This page records a search among 8 crystals that contain scandium for an effective electron mass of 0.40 mₑ (tolerance 0.03 mₑ). Each candidate was calculated individually with rSCAN as implemented in Quantum ESPRESSO. The geometries were taken from an earlier relaxation performed with r2SCAN.

For each candidate, the minimum direct gap has already been calculated. These values are collected below.

| candidate | structure | minimum direct gap (eV) |
|---|---|---|
| La2ScAlO6 | I4/m | 3.920 |
| ScAg3Cl4F2 | I4/mmm | 3.152 |
| LaScO3 | P3m1 | 4.229 |
| ScAl3N4 | Pm-3m | 2.593 |
| BaSc2TiO6 | R32 | 2.559 |
| Sc5BN6 | P3m1 | 2.038 |
| SrSc2TiO6 | R32 | 2.677 |
| YScAl2N4 | Cm | 2.177 |

The selection is guided by earlier results for crystals that contain scandium: in these, a larger minimum direct gap mostly goes with a larger effective electron mass. Starting with BaSc2TiO6, the result is 1.07 mₑ. To lower the result, a candidate with a smaller minimum direct gap is needed. Sc5BN6, at 2.038 eV, gives 0.33 mₑ. Linear estimate from the last two results: a minimum direct gap of about 2.087 eV. The closest remaining candidate is YScAl2N4, at 2.177 eV. It gives 0.40 mₑ. This is the crystal that was looked for, and the search concludes after three runs.